Finding the share of O replaced by S at which BaO (NiAs type) reaches a target volume per atom

The task is to bring the volume per atom of BaO (NiAs type) to 20.596 Å³, within 0.600 Å³, by changing the share of O replaced by S. Each run is an r2SCAN calculation in VASP 6.6.1. Only a fixed set of settings can be used. These are 0, 25, 50, 87.5 and 100 %.

Our first calculation is at 87.5 %. It yields 31.091 Å³. This lies above the target. A second run at 50 % shows the direction. It gives 27.362 Å³.

We moved the right way but not far enough. At 25 % we get 23.883 Å³. By a straight line through the last two runs, the target lies near 1 %. The nearest setting is 0 %. It yields 20.524 Å³. This is close enough to 20.596 Å³. The search ends after four runs.